Among 9 crystals that contain scandium, a crystal with a maximum zone-centre phonon frequency without LO shift of 835.1 cm⁻¹, within 10.0 cm⁻¹, was sought. Candidates were calculated one after another using PET-OMat-S in UPET. The following values of bulk modulus, one per candidate, came from earlier calculations.

| candidate | structure | bulk modulus (GPa) |
|---|---|---|
| ScTaPb2O6 | C2/m | 152.37 |
| Sc2CS | P3m1 | 79.79 |
| MgSc4CdSe8 | F-43m | 57.50 |
| Sc3SnC | Pm-3m | 101.76 |
| ScAlO3 | cubic perovskite | 206.66 |
| YSc2AlN4 | Pmmm | 190.36 |
| ScAlFe2O6 | R3 | 188.57 |
| Y3Sc4GaN8 | Pmmm | 172.24 |
| Y3Sc4InN8 | Pmmm | 165.33 |

In earlier results for crystals that contain scandium, a higher maximum zone-centre phonon frequency without LO shift was mostly found where the bulk modulus was higher. This trend guided the search.

For the first candidate, ScTaPb2O6, the calculated maximum zone-centre phonon frequency without LO shift was 779.7 cm⁻¹.

The result was below the target, so the next candidate had a higher bulk modulus. This was Y3Sc4GaN8 (172.24 GPa), which gave 654.9 cm⁻¹.

Y3Sc4GaN8 went against the expected trend, moving the result away from the target. Since bulk modulus did not account for this alone, the search continued. Since the last result fell short of the target, ScAlO3 was tried next, as its bulk modulus of 206.66 GPa was higher. It gave 838.0 cm⁻¹.

This crystal was accepted as the one sought, which ended the search.